The target is a density of 4.985 g/cm³ ± 0.007 g/cm³ for Sn4Se3S5 (Cm). The required strain along [010] under uniaxial stress is found from PBEsol runs in GPAW. The accessible settings are restricted to -3.6, -2.4, -1.2 and 0 %.

Starting at 0 % gives 4.973 g/cm³.

With the value too low, the next step follows from physics: stretching a crystal usually lowers its density. Hence −1.2 %, giving 5.006 g/cm³.

No available setting reaches the target of 4.985 g/cm³ within tolerance. The results for the neighbours −1.2 % and 0 % lie on either side, with 0 % closest at 4.973 g/cm³. A straight line between them meets the target at about −0.4 %.